For SiO2 (P3_121), we search for the pressure at which the band gap equals 5.887 eV within 0.030 eV. All runs use PBEsol in VASP. The set of possible settings consists of 0, 3, 6 and 9 GPa and nothing in between.

At 0 GPa, the first calculation yields 5.696 eV. The run at the extreme setting returns a value below the target. This leaves settings on one side only, and the next candidate there is 3 GPa. It yields 5.899 eV. The result meets the target 5.887 eV within the tolerance, and we stop here after two runs. Interpolation between the runs puts exactly 5.887 eV at about 2.82 GPa.